# The work function of films with (001) faces that contain germanium compared with a target value

We look for a crystal with a work function of 4.636 eV, allowing 0.020 eV, among 12 films with (001) faces that contain germanium. One candidate at a time is calculated with PBEsol in GPAW 26.7.0.

The table below lists the mean nearest-neighbour distance of each candidate, taken from earlier calculations.

```
candidate         crystal structure                     film  mean nearest-neighbour distance (Å)
CoPdGe2(001)                   P2_1                    4.9 Å                               2.3933
PtGe(001)                      Pnma                   12.1 Å                               2.4851
NbGe2(001)                   I4/mmm                    8.5 Å                               2.6341
MnAlGe(001)                  P4/nmm                   17.5 Å                               2.5432
TaSiGe(001)                      C2                   13.3 Å                               2.5655
W3Si4Ge2(001)                  C2/m                    9.0 Å                               2.5421
TiTa2Si3Ge3(001)                 C2                    6.7 Å                               2.5969
Ge3Sn4(001)                    C2/m                   12.3 Å                               2.8099
Ta3Si5Ge(001)                    C2                   19.8 Å                               2.5733
Ti3Nb2Ge10(001)                   –  11 Å, Nb at the surface                               2.6183
TaGe2(001)                     Fddd                    4.4 Å                               2.6193
PtGe2(001)                     Pnnm                    7.3 Å                               2.4544
```

Within films with (001) faces that contain germanium, the work function has mostly been smaller where the mean nearest-neighbour distance is larger, according to earlier results. This rule, limited to films with (001) faces that contain germanium, steers the choice of candidates.

We begin with W3Si4Ge2(001). Its work function comes out as 4.197 eV. The result falls short, and the next choice is CoPdGe2(001), whose mean nearest-neighbour distance of 2.3933 Å is smaller. It yields 4.680 eV. A straight line through the last two results puts the target at a mean nearest-neighbour distance of about 2.4069 Å. Of the candidates left, PtGe2(001) comes nearest (2.4544 Å), and it gives 4.663 eV. Because this is too high, we try PtGe(001), which has a larger mean nearest-neighbour distance (2.4851 Å), and obtain 4.643 eV. This crystal meets the target of 4.636 eV, and the search stops after four runs.